At what strain along [1-100] under uniaxial stress does the band gap of Ge3N4 (P6_3/m) reach 2.11 eV, within 0.01 eV? We answer this with PBEsol calculations in VASP. Runs are limited to 0, +0.5, +1 and +1.5 %, and no intermediate settings are available.

Starting at 0 %, we obtain 2.13 eV.

A value that is too high at the outermost setting leaves only one direction for the search. The next run therefore used +0.5 %, and the value obtained was 2.11 eV. This meets the target: at +0.5 % the value is 2.11 eV, after two runs in total.